Calculations with PBEsol in VASP are used to find the biaxial strain in the (001) plane at which the Fermi velocity of MoGe2 (I4/mmm) matches 3.947 ×10⁵ m/s, with a tolerance of 0.010 ×10⁵ m/s. Runs were possible at -1, -0.5, 0, +0.5 and +1 % only, and the discussion below is confined to these settings.

The first calculation, at +1 %, gives 3.900 ×10⁵ m/s. An extreme setting was chosen for the first run, and the result falls short of the target. Consequently the search is confined to one side of the range. The next run, at +0.5 %, returns 3.950 ×10⁵ m/s. This is sufficiently close to the target value of 3.947 ×10⁵ m/s, and the search ends here. Interpolation between the calculated points indicates that exactly 3.947 ×10⁵ m/s would correspond to a setting of about +0.530 %.